**Finding the share of Se replaced by P that gives MoSe2 (sheet) a wanted distance to the site's neighbours**

The aim is to find the share of Se replaced by P at which MoSe2 (sheet) has a distance to the site's neighbours of 2.5277 Å, to within 0.0040 Å. Runs are made with PET-OMat-S+D3(BJ) in UPET 0.3.1. The available settings are 0, 4.17, 7.14 and 12.5 %. Runs at other values are not possible.

Starting at 12.5 %, the value comes out as 2.4413 Å. First run: extreme setting, value too low. Only the settings on one side remain, so 7.14 % comes next. Result: 2.4422 Å. That moved toward the target without reaching it. Going further, to 0 %, gives 2.5294 Å. The run at 0 % gives 2.5294 Å, close enough to 2.5277 Å. The search is finished after three runs.

The following table sets out each of these runs in the order in which it was made.

\begin{tabular}{lr}
\hline
share replaced (\%) & mean distance to neighbours (Å) \\
\hline
12.5 & 2.4413 \\
7.14 & 2.4422 \\
0 & 2.5294 \\
\hline
\end{tabular}